### A survey of crystals that contain phosphorus for a chosen density of states near the Fermi level

Which of 9 crystals that contain phosphorus has a density of states near the Fermi level of 0.638 states/eV per atom, within 0.020 states/eV per atom? The density of states near the Fermi level is determined for one candidate at a time with CP2K using optB88-vdW. The crystal structures used here had previously been relaxed with r2SCAN.

The mean atomic mass of every candidate is already known and is listed in the following table.

\begin{tabular}{lr}
\hline
candidate & mean atomic mass (u) \\
\hline
TaNb3AsP3 (Cm) & 78.4 \\
Al4PN3 (P3m1) & 22.6 \\
ScAl2GaP4 (P4/mmm) & 36.6 \\
MoP (Cmcm) & 63.5 \\
KNi2Sb2P2 (Immm) & 66.0 \\
SrPd2BiP (I4mm) & 108.1 \\
LaIrP (I4\_1md) & 120.7 \\
WP2 (C2/m) & 81.9 \\
GaWP (C2) & 94.8 \\
\hline
\end{tabular}

The choice of candidates was guided by earlier results for crystals that contain phosphorus, in which a higher mean atomic mass is mostly accompanied by a higher density of states near the Fermi level.

Beginning with GaWP, one obtains a density of states near the Fermi level of 0.292 states/eV per atom. Because the last value is too low, LaIrP is chosen next for its higher mean atomic mass of 120.7 u, yielding 0.640 states/eV per atom. This crystal is therefore the one that was sought, and the search ended there.